I want the volume per atom of InP (zinc blende) to come to 25.137 Å³, within 0.010 Å³, and I search for the strain along [110] under uniaxial stress that achieves this with PBEsol calculations in VASP 6.6.1. I can only run the calculations at -2.25, -1.5, -0.75 and 0 %, so the answer must be picked from these settings.

I start at 0 % and get 25.399 Å³.

The current result is too high. I use the fact that stretching a crystal usually gives it more volume to choose the side, and run −1.5 %. The result is 25.228 Å³.

I fit a straight line to the last two runs and read off about −2.30 %. The run at −2.25 %, the nearest available setting, gives 25.140 Å³.

This meets the target of 25.137 Å³ within the tolerance, and the search stops.